### Searching among films that contain zirconium for a target band gap

We search 9 films that contain zirconium for one with a band gap of 4.158 eV to within 0.200 eV. Candidates are calculated one after another using r2SCAN+rVV10 in the unnamed plane-wave code.

As a starting point, the table below gives the mean nearest-neighbour distance of each candidate, taken from earlier calculations.

| candidate | crystal structure | film | mean nearest-neighbour distance (Å) |
|---|---|---|---|
| ZrNi2Si2(100) | I4/mmm | 7.5 Å | 2.34 |
| ZrTiO4(100) | Pmma | 7.8 Å | 1.92 |
| ZrSiO4(101) | I4_1/a | 12.9 Å | 1.72 |
| ZrZnN2(11-20) | P3m1 | 6.5 Å | 1.94 |
| Zr2TaSiC4(11-20) | P3m1 | 8.5 Å | 2.00 |
| ZrGe2O6(10-10) | P-31m | 12.7 Å | 1.86 |
| ZrRuP(001) | Pnma | 10.9 Å | 2.48 |
| ZrO2(100) | Pca2_1 | 13.3 Å | 2.02 |
| ZrFe6Ge4(0001) | R-3m | 6.6 Å | 2.58 |

In films that contain zirconium, as earlier results show, those with a larger mean nearest-neighbour distance mostly have a smaller band gap. The search is directed accordingly.

The first candidate is Zr2TaSiC4(11-20), with a band gap of 0.000 eV.

The value falls short of the target, so we turn to a smaller mean nearest-neighbour distance and calculate ZrSiO4(101) (1.72 Å), which yields 4.088 eV.

No further crystals need to be examined, since this one meets the target within the tolerance.